The goal is a band gap of 2.973 eV, within 0.200 eV, and the candidates are 10 crystals of 5 elements. Calculations with HSE06@PBE in GPAW 26.7.0 are done for one candidate at a time. The crystal structures had been relaxed with r2SCAN before these calculations were run. Below is a table of the candidates and their known mean atomic mass.

<table>
<tr><th>candidate</th><th>mean atomic mass (u)</th></tr>
<tr><td>BaSr2Sn4PbO12 (I4/mmm)</td><td>59.33</td></tr>
<tr><td>CsKLaAgCl6 (F-43m)</td><td>63.15</td></tr>
<tr><td>BaCaZrHfO6 (Pm)</td><td>54.31</td></tr>
<tr><td>Al3GaIn2Sb5As (Cm)</td><td>88.67</td></tr>
<tr><td>SrCaNbGaO6 (I-4)</td><td>38.63</td></tr>
<tr><td>MgZn5TeSe3S2 (Pm)</td><td>64.99</td></tr>
<tr><td>Al3GaIn2SbAs5 (Cm)</td><td>73.06</td></tr>
<tr><td>NaSrCO3F (P-6m2)</td><td>27.09</td></tr>
<tr><td>CdAgHCO3 (P-6m2)</td><td>40.19</td></tr>
<tr><td>KCdCO3F (P-6m2)</td><td>32.93</td></tr>
</table>

Since earlier results for crystals of 5 elements mostly pair a higher mean atomic mass with a smaller band gap, the mean atomic mass of each candidate serves as a guide to its band gap. We start with BaCaZrHfO6, which gives 5.373 eV. This is too high, so the next candidate has a higher mean atomic mass: Al3GaIn2SbAs5, whose mean atomic mass is 73.06 u. It gives 1.184 eV. A linear estimate puts the target at a mean atomic mass of about 65.05 u. Of the remaining crystals, MgZn5TeSe3S2 comes closest with 64.99 u, and its calculation gives 1.716 eV. This is too low, so the next candidate has a lower mean atomic mass: BaSr2Sn4PbO12, whose mean atomic mass is 59.33 u. It gives 2.998 eV. This is the crystal the search was looking for.